Runs with PBE in VASP 6.6.1 determine the share of B replaced by Al at which BN (zinc blende) has a mean nearest-neighbour distance of 1.572 Å, within 0.020 Å. Only the settings 0, 25, 50, 75 and 100 % are available for this search.

The search begins at 75 %, which yields 1.746 Å. Too high so far. Since one run cannot show the direction, the search tries 50 % next, which gives 1.703 Å.

The value moved toward the target without reaching it. A run further on, at 25 %, gives 1.646 Å. The step went the right way and stopped short, so the run at 0 %, further along, follows and gives 1.570 Å. This result is close enough to 1.572 Å, and the search ends after four runs.